## A crystal of required longitudinal speed of sound, sought among crystals of space group P2_1 that contain germanium

Among 10 crystals of space group P2_1 that contain germanium, one is sought whose longitudinal speed of sound lies within 0.06 km/s of 4.92 km/s. The longitudinal speed of sound is obtained candidate by candidate from PET-OMat-S calculations in UPET. The candidates and their known mean atomic masses are listed here.

| candidate | mean atomic mass (u) |
|---|---|
| RuMoGe2 | 86 |
| Ir2SiGe | 121 |
| Ni2SiGe | 55 |
| Pt4Si3Ge | 117 |
| PdPtSiGe | 101 |
| Fe2SiGe | 53 |
| Pd4Ge2SnPb | 112 |
| CoPdGe2 | 78 |
| CoIrSiGe | 88 |
| CrCoGe2 | 64 |

Among crystals of space group P2_1 that contain germanium, a higher mean atomic mass has mostly gone with a lower longitudinal speed of sound in earlier results, and the choice is guided by this.

The search begins with Pd4Ge2SnPb, which gives 3.84 km/s. With the result below the target, CoPdGe2 follows, having a mean atomic mass of 78 u, which is lower. Its result is 4.03 km/s. The result falls short of the target. The next candidate is therefore Fe2SiGe, whose mean atomic mass is lower at 53 u, and it yields 6.54 km/s. Linear estimation from the last two results points to a mean atomic mass near 69 u. CrCoGe2, whose mean atomic mass is 64 u, is the closest left, and it gives 5.44 km/s. Outcome: no match found. The results gathered, taken together with the rule that steered the search, place the mean atomic mass of the wanted crystal between 64 u and 78 u. No remaining candidate has a mean atomic mass in that interval. Closest result: CrCoGe2, with 5.44 km/s.